The aim is to find the strain along [001] under uniaxial stress at which the volume per atom of Nb3Sb (Pm-3n) reaches 18.164 Å³, within 0.020 Å³. This is determined with PET-MAD-S 1.6 calculations in UPET. Runs are available at -3.6, -2.4, -1.2 and 0 % and at no intermediate or further settings.

The first run, at -1.2 %, gives 18.392 Å³. Because stretching a crystal usually gives it more volume, a value that is too high indicates which side to search. The next setting was -3.6 %, and the result was 18.160 Å³. The result is within the tolerance, which ends the search. In total, two runs were needed.